The aim is a volume per atom of 11.687 Å³ (tolerance 0.020 Å³) for GaN (wurtzite), to be reached by varying the biaxial strain in the (0001) plane. Calculations use Tersoff in LAMMPS. No setting other than 0, +1, +2 and +3 % can be sampled.

We start at 0 % and obtain 11.379 Å³. +2 % is chosen next because the value is too low and stretching a crystal usually gives it more volume. This run gives 11.693 Å³. No further adjustment is required, as this result meets the tolerance. Between the runs, the exact value of 11.687 Å³ corresponds to about +1.96 %.